At which biaxial strain in the (10-10) plane does YScO3 (P6_3/mmc) have a mean nearest-neighbour distance of 2.1203 Å, within 0.0008 Å? We answer this question with PBE calculations in Quantum ESPRESSO 7.5. Our runs are limited to the settings -1.2, 0, +1.2 and +2.4 %.

We start at 0 % and obtain 2.1141 Å. The current value is too low, and stretching a crystal usually moves its atoms apart. The next setting is therefore +2.4 %. It returns 2.1218 Å. With the target enclosed by the runs at 0 % and +2.4 %, we move to +1.2 % between them and find 2.1178 Å. The target of 2.1203 Å lies between the results for +1.2 % and +2.4 %, two neighbouring settings, but neither result falls within the tolerance. The closest is +2.4 %, with 2.1218 Å. A straight line between the two results reaches the target at about +1.9 %.